## Dependence of the band gap of K5NaSe3 (P-62m) on the pressure

The aim is to find the pressure at which the band gap of K5NaSe3 (P-62m) reaches 3.92 eV, within 0.03 eV. Calculations with GLLB-SC in GPAW are used to answer this. Before these calculations, the structures had been relaxed with PBE. Calculations are available only at the settings 0, 1.5, 3 and 6 GPa.

Starting at 0 GPa, the calculation produces 4.21 eV. First run: extreme setting, value too high. Only the settings on one side remain, so 3 GPa comes next. Result: 3.90 eV. The result falls within the tolerance, which ends the search after two runs.